Here I determine the share of V replaced by W at which TaVC2 (P-6) reaches a density of 14.20 g/cm³, within 0.20 g/cm³, by calculation with PET-OMAD-S in UPET 0.3.1. I can only carry out calculations at 0, 33.3, 66.7 and 100 % and at no other setting.

A first run at 33.3 % yields 11.47 g/cm³. This is too low, and one run does not tell me which way to go, so I try 100 %. It gives 14.10 g/cm³. With this I have met the target of 14.20 g/cm³ after two runs.